At which pressure does the lattice parameter a of ZrTiO4 (R-3m) reach 3.490 Å, within 0.001 Å? This question is answered by calculations with PBEsol in VASP 6.6.1. Only the settings 0, 1.5, 3 and 6 GPa can be used in the calculations.

The first run, at 0 GPa, gives 3.515 Å. The value obtained so far is too high. Since pressure usually shortens the lattice parameters, the next run uses 3 GPa, which gives 3.502 Å.

A straight line through the last two runs reaches the target at about 5.8 GPa. The nearest available setting is 6 GPa, which gives 3.490 Å. This agrees with the target of 3.490 Å within the tolerance, which concludes the search after three runs.